The aim was to find the biaxial strain in the (110) plane at which the volume per atom of Sr2ZrHfO6 (I4/m) reached 13.853 Å³, within 0.030 Å³. This was determined by calculations with PBE in VASP. No settings other than -3, -2, -1 and 0 % could be used for the runs.

The search began at 0 %, where the result was 14.054 Å³. The current value was too high, and because stretching a crystal usually gives it more volume, the search turned to the side this implied. At -1 % the result was 13.852 Å³. This value satisfied the tolerance set for the target, and the search finished after two runs in total.